We look for the share of Ge replaced by Si at which the Debye temperature of Li9Ge4 (P6_3/mmc) equals 596.50 K, allowing a tolerance of 7.00 K. The answer comes from calculations with PET-OMat-S in UPET 0.3.1. The runs were limited to 37.5, 62.5, 87.5 and 100 %, and any answer has to be chosen from among these settings.

A first calculation at 62.5 % yields 493.09 K. This is too low, and with only one run it is not yet clear which way to go. A second run is therefore made at 37.5 %, giving 448.24 K. The value moved away from the target, so the next calculation goes the other way, to 100 %. The result is 593.15 K. This is within the tolerance, so the search ends here.